## Band gap screening of crystals of space group C2 against a target value

Using SIESTA with LDA, the band gap is calculated for candidates from 11 crystals of space group C2, one at a time, until one reaches 1.41 eV within 0.09 eV. Structural relaxation was carried out separately, with r2SCAN, before the present calculations were run.

For each candidate, the mean atomic mass is available in advance, as follows.

| candidate | mean atomic mass (u) |
|---|---|
| AlGa3Cd2Se8 | 78.05 |
| GaIn3Te2Se2 | 103.42 |
| TiTa2Si3Ge3 | 79.10 |
| ZnIn4CdSe8 | 90.63 |
| V4Pd5Pt3 | 110.09 |
| Ta3WSi2 | 130.48 |
| ZrHfTi2Si6Ge2 | 56.60 |
| Mg2SiSnN4 | 31.43 |
| K2GePbO4 | 52.75 |
| Mg2Hg2GePb3As8 | 108.96 |
| Si5SnC6 | 27.60 |

The choice is guided by earlier results for crystals of space group C2, in which a higher mean atomic mass usually accompanies a smaller band gap. The search starts with ZrHfTi2Si6Ge2, which gives 0.00 eV. Since the result is below the target, Si5SnC6 is chosen next for its lower mean atomic mass of 27.60 u. Its result is 1.36 eV. With this the search is complete after two runs: this is the crystal required.